Which of 8 crystals of space group C2 has an effective hole mass of 0.407 mₑ, within 0.070 mₑ? The effective hole mass is calculated for one candidate at a time, with LDA in CP2K. The crystal structures were relaxed beforehand with PBE. Earlier calculations give the band gap for every candidate. These values are listed here.

| candidate | band gap (eV) |
|---|---|
| YSc2Al2GaN6 | 1.099 |
| V2ZnO6 | 2.366 |
| GaInTeSe | 0.355 |
| Sc4AlInN6 | 0.963 |
| Sc4AlGaN6 | 0.662 |
| YScIn2N4 | 0.704 |
| Al2Ga3InAs6 | 0.305 |
| Si2SnCO8 | 2.757 |

Among crystals of space group C2, a larger band gap mostly goes with a larger effective hole mass. This is known from earlier results. The search uses it to pick candidates.

The first candidate is YScIn2N4. Its effective hole mass comes out as 0.621 mₑ. That is too high. Next comes a crystal with a smaller band gap: Sc4AlGaN6, at 0.662 eV. It gives 0.472 mₑ. The target was 0.407 mₑ. This crystal meets it. No further candidates are needed.